This example shows how to search 10 crystals that contain potassium for a band gap of 2.8 eV, to within 0.1 eV, by calculating the band gap of one candidate at a time with r2SCAN+D3(BJ) in VASP. Note for beginners: the structures were not relaxed with the same method. That step was done beforehand with PBEsol.

The table below lists the mean atomic mass of each candidate, which is already known.

| candidate | structure | mean atomic mass (u) |
|---|---|---|
| K4BeP2 | R-3m | 32.48 |
| K2Sn2O3 | I2_13 | 51.94 |
| KSbO3 | Pnma | 41.77 |
| K2S | antifluorite | 36.75 |
| KBe2BO3F2 | R32 | 17.10 |
| K2Na2I2O | I4/mmm | 56.28 |
| K6I3N | Fm-3m | 62.93 |
| K4SeS | P4/mmm | 44.57 |
| KSbO3 | R-3 | 41.77 |
| KSbO3 | Fd-3m | 41.77 |

In earlier results for crystals that contain potassium, the mean atomic mass and the band gap mostly move in opposite directions, with a higher mean atomic mass going with a smaller band gap. This tells us which candidate to pick. The search starts with K2Sn2O3, for which we obtain 1.4 eV. That is too low, so we pick a crystal with a lower mean atomic mass: KSbO3 (R-3), whose mean atomic mass is 41.77 u. It gives 3.5 eV. Using a linear estimate from the last two results, the target should lie at a mean atomic mass of about 45.16 u. The nearest candidate left is K4SeS, at 44.57 u, which gives 2.7 eV. This is close enough, so this crystal is our answer after three runs.